Our question: at what strain along [0001] under uniaxial stress does the minimum direct gap of InCuO2 (P6_3/mmc) reach 0.592 eV, within 0.008 eV? We answer it with PBEsol calculations in VASP. Runs are possible at 0, +1, +2 and +3 %, and at no other setting.

We begin with a run at 0 %. It returns 0.691 eV. We started at the extreme setting. The value was too high. So we can only move in one direction, and +1 % comes next. It gives 0.639 eV.

A linear estimate gives about +1.9 %. We pick +2 %, the closest available setting. The run gives 0.587 eV. That meets the tolerance. No further runs are needed.

Below, each run appears once, in the order in which it was made.

| strain (%) | minimum direct gap (eV) |
|---|---|
| 0 | 0.691 |
| 1 | 0.639 |
| 2 | 0.587 |